Which of 13 films with (0001) faces has a work function of 4.84 eV, within 0.06 eV? To find out, I calculated the work function with PBEsol in VASP for one candidate after another. For reference, this table shows the mean nearest-neighbour distance of each candidate from earlier calculations.

```
candidate,crystal structure,film,mean nearest-neighbour distance (Å)
In3Ni2(0001),P-3m1,21.1 Å,2.6184
Pr(0001),hcp,5.6 Å,3.1062
FeIrRu(0001),–,"13 Å, Fe at the surface",2.6005
Te5S2(0001),–,"14 Å, S at the surface",2.5785
Ga2InPt2(0001),–,"10 Å, In at the surface",2.5774
Sb(0001),R-3m,7.4 Å,2.9219
Ni(0001),hcp,10.0 Å,2.4318
Ni2Au(0001),–,"12 Å, Au at the surface",2.4420
Ru3W(0001),P6_3/mmc,6.5 Å,2.5971
Al(0001),P6_3/mmc,11.8 Å,2.8236
CrSn2(0001),–,"10 Å, Cr at the surface",2.7868
TaMo4(0001),R-3m,13.7 Å,2.6228
Cu(0001),P6_3/mmc,6.2 Å,2.4978
```

The choice of candidates follows earlier results for films with (0001) faces: there, those whose mean nearest-neighbour distance is larger mostly have a work function that is smaller.

The search began with Sb(0001), which gave a work function of 4.34 eV. The value lies below the target, so I went on to CrSn2(0001), whose mean nearest-neighbour distance is smaller (2.7868 Å). It gave 4.17 eV. CrSn2(0001) did not follow the rule of thumb: its result moved away from the target. So the mean nearest-neighbour distance is only part of the picture, and the search continued. To bring the value up, I turned to a crystal with a smaller mean nearest-neighbour distance. That was Ga2InPt2(0001), at 2.5774 Å, which gave 3.76 eV. Here Ga2InPt2(0001) went the wrong way, contrary to the rule of thumb. Clearly more than the mean nearest-neighbour distance matters, and I went on from there. Since the result was too low, the next candidate needed a smaller mean nearest-neighbour distance. I chose Ni(0001), with 2.4318 Å, and got 5.23 eV. The last two results place the target at a mean nearest-neighbour distance of about 2.4704 Å on a straight line. Nearest among the remaining crystals is Cu(0001) (2.4978 Å), which gave 4.86 eV. With this result within the tolerance, the search is over after five runs, and this is the crystal I was after.